Among 10 crystals of space group P6_3/mmc, the aim is one with a volume per atom of 35.64 Å³, within 0.70 Å³. Candidates are calculated one after another with PBE+D3(BJ) in the unnamed code.

For every candidate, the mean atomic mass is known in advance:

```
candidate,mean atomic mass (u)
InTe,121.21
HfSe2,112.14
TaO2,70.98
GaSe,74.35
FeSe2,71.26
GaS,50.89
NbS2,52.34
LaTe2,131.37
ZrTe2,115.47
PtSe2,117.67
```

In earlier results for crystals of space group P6_3/mmc, the volume per atom was mostly larger where the mean atomic mass was higher. I took this as the guide for the search. For FeSe2, the first candidate, the result is 18.21 Å³. Below the target. LaTe2 has a higher mean atomic mass, 131.37 u, and gives 36.18 Å³. This is the crystal I was looking for, so the search ends here.